On the strain along [0001] under uniaxial stress at which GeSb2Te3Se (R3m) attains a prescribed density

For GeSb2Te3Se (R3m), the aim is a density of 6.608 g/cm³, within 0.007 g/cm³, and the quantity to be varied is the strain along [0001] under uniaxial stress. The calculations were carried out at the PBEsol level in VASP. Calculations are, however, available only at -2.4, -1.2, 0, +1.2 and +2.4 %, so the answer must be drawn from these settings alone.

A first calculation at +1.2 % produces 6.627 g/cm³. It is known that stretching a crystal usually lowers its density. As the result obtained so far is too high, the search moves accordingly to +2.4 %, where the value is 6.590 g/cm³. No setting meets the requirement. The target of 6.608 g/cm³ lies between the results for +1.2 % and +2.4 %, which are neighbouring settings, but neither result is within the tolerance. The closer of the two is +2.4 %, with 6.590 g/cm³. Linear interpolation between them reaches the target at about +1.8 %.